**Target mean nearest-neighbour distance of Hf2Cu (I4/mmm) via control of strain along [001] under uniaxial stress**

Target: mean nearest-neighbour distance of Hf2Cu (I4/mmm) equal to 2.8165 Å, tolerance 0.0010 Å. Variable: strain along [001] under uniaxial stress. Method: PBEsol. Program: VASP 6.6.1. Runs are available only at the following settings: -1.2, 0, +1.2 and +2.4 %.

The initial calculation at 0 % yields 2.8034 Å. The current result is too low. It is known that stretching a crystal usually moves its atoms apart. Accordingly, +1.2 % is chosen next. Result: 2.8097 Å. A straight line through the last two runs reaches the target at about +2.5 %. The nearest available setting is +2.4 %, which gives 2.8167 Å. This value lies within the tolerance around the target of 2.8165 Å, so the search stops here.